In this example, the question is at which biaxial strain in its plane the band gap of WSeS (single layer) reaches 2.257 eV, within 0.002 eV. To answer it, we run calculations with HSE06@PBE in GPAW. Before these calculations, the crystal structures had been relaxed with PBEsol. You cannot pick any value you like here. Runs are possible at -1, -0.5, 0, +0.5 and +1 %, and at no other settings.

At 0 %, the first run comes out at 2.244 eV.

Since the result is too low and a single run cannot show the direction, we try -0.5 % next, which gives 2.254 eV.

That moved toward the target but fell short. The next run is at -1 %, further along, and gives 2.258 eV.

Here the result matches the target of 2.257 eV within the tolerance, and the search ends.

For a finer answer, interpolation between the runs puts exactly 2.257 eV at roughly -0.875 %.